To find which of 10 crystals of space group P2/m came to a density of states near the Fermi level of 0.604 states/eV per atom, within 0.010 states/eV per atom, candidates were calculated singly in SIESTA 5.4.2 with PBEsol. Before these calculations, all structures had been relaxed with r2SCAN. The mean atomic mass was already known for each candidate and is listed below.

```
candidate,mean atomic mass (u)
TiMo3N4,48.97
TiNbMo4,87.43
Cu5Pt,85.47
Al5Ni,32.27
HfWTe2Se2,129.25
WMo3,117.92
HfMoTe2Se2,114.60
Zr2TiMoN4,47.79
Si3Pb,72.86
TiTaNb2C4,57.83
```

Among crystals of space group P2/m, a higher mean atomic mass had mostly gone with a higher density of states near the Fermi level in earlier results. The choice was guided by this. The first candidate was Cu5Pt, whose density of states near the Fermi level came out as 0.304 states/eV per atom. The result was too low, so a crystal with a higher mean atomic mass was taken next: WMo3, whose mean atomic mass is 117.92 u. It gave 0.568 states/eV per atom. Taking a linear estimate through the two latest results, the target corresponded to a mean atomic mass of about 122.35 u. HfWTe2Se2 came nearest with 129.25 u and gave 0.598 states/eV per atom. The search ended here, since this was the crystal that had been sought.